Ti4Co7Ge6 (Im-3m): adjusting pressure to reach a prescribed density

This search seeks the pressure for which Ti4Co7Ge6 (Im-3m) has a density of 7.749 g/cm³, with a tolerance of 0.020 g/cm³. Each run is a MACE-MPA-0 calculation performed in MACE. Calculations are available only at the following settings: 0, 2, 4, 6 and 8 GPa.

Starting at 0 GPa, one obtains 7.669 g/cm³.

The result up to this point is too low. Given that pressure raises the density, the setting 4 GPa is examined next. It gives 7.848 g/cm³.

The last two results, joined by a straight line, point to about 1.8 GPa. Calculation at the nearest available setting, 2 GPa, returns 7.761 g/cm³.

This agrees with the target of 7.749 g/cm³ within the tolerance, and the search ends after three runs.